At which strain along [0001] under uniaxial stress does the uniaxial stress of Al2GaAs2P (P3m1) reach -1.62 GPa, within 0.20 GPa? This is determined by calculations with GFN1-xTB in tblite. No settings other than -1.5, -0.75, +0.75 and +1.5 % were considered in the calculations.

The value obtained in the first run, at +0.75 %, is 0.80 GPa. The next run used -0.75 %, which gave -0.81 GPa. This setting was chosen on the side indicated by physics, since more stretching needs more tensile stress and the preceding value was too high. By a linear estimate from the last two runs, the target lies at about -1.50 %. The run is made at the nearest available setting, -1.5 %, and gives -1.60 GPa. The target -1.62 GPa is thereby reached within the tolerance, and no further runs were made.